Finding the strain along [0001] under uniaxial stress that gives CrFeO3 (R-3) a wanted transverse strain

At which strain along [0001] under uniaxial stress does the transverse strain of CrFeO3 (R-3) reach -0.3 %, within 0.1 %? We answer this with PBE calculations in VASP. Keep in mind that runs can be done at -2.4, -1.2, +1.2 and +2.4 % and nowhere in between.

The search begins at -2.4 %, which gives 0.7 %.

The current value is too high. Since a crystal that is stretched in one direction usually shrinks across it, we choose -1.2 %, and the result is 0.3 %.

Draw a straight line through the last two results: it hits the target near +0.6 %. The nearest setting we can use is +1.2 %, and it gives -0.3 %.

That is close enough to -0.3 %, so we stop.